## Screening crystals that contain oxygen for a given band gap

This section searches 10 crystals that contain oxygen for one with a band gap of 3.47 eV within 0.10 eV. Each candidate's band gap is calculated in turn with PBE+D3, using SIESTA.

Each candidate's mean atomic mass is known beforehand and is given in the table below.

| candidate | structure | mean atomic mass (u) |
|---|---|---|
| RbLaO2 | R-3m | 64 |
| MgZnO2 | R-3m | 30 |
| GaBiO3 | R-3c | 65 |
| SiO2 | C2 | 20 |
| SrCaSn2O6 | Fm-3m | 46 |
| LaIO | P4/nmm | 94 |
| Mg2SiO4 | Pbam | 20 |
| InCuO2 | P6_3/mmc | 53 |
| AlGaO3 | R3c | 29 |
| Li4Cd2SiGeO8 | C2 | 30 |

The choice is guided by earlier results for crystals that contain oxygen, in which a higher mean atomic mass usually accompanies a smaller band gap. SiO2 is taken first, and its band gap is 6.29 eV. The result lies above the target. The next choice, RbLaO2, has a higher mean atomic mass of 64 u and gives 3.49 eV. This crystal is therefore the one being looked for.